# Looking for the right density among crystals that contain copper

Which of 10 crystals that contain copper has a density of 12.052 g/cm³, within 0.200 g/cm³? Calculations with r2SCAN in GPAW 26.7.0, one candidate at a time, can find out.

The table below lists the mean atomic mass of each candidate, known beforehand.

| candidate | mean atomic mass (u) |
|---|---|
| MgCuBi (half-Heusler) | 99 |
| In4CoCu7 (P-3m1) | 80 |
| CuAu2Sn (P-6m2) | 144 |
| CoCu2 (fluorite) | 62 |
| TiNb2Cu6Pt (P4mm) | 81 |
| AlCu (C2/m) | 45 |
| Ta2Cu3Ag (P3m1) | 110 |
| GaCuSe2 (P4/mmm) | 73 |
| BaSrCu4O4 (I-4m2) | 54 |
| Hf2ZnCuO6 (R3) | 58 |

Earlier results for crystals that contain copper show that those with a higher mean atomic mass mostly have a higher density as well, which helps guide the choice.

First up is In4CoCu7, with a result of 9.191 g/cm³.

Since the value is below the target, MgCuBi follows, its mean atomic mass of 99 u being higher. It returns 7.657 g/cm³.

Here MgCuBi goes the wrong way, which shows that mean atomic mass is not the whole story. The search continues. To bring the value up, a crystal with a higher mean atomic mass is chosen: CuAu2Sn, at 144 u. It gives 11.978 g/cm³.

That matches the target of 12.052 g/cm³, so this crystal is the one sought.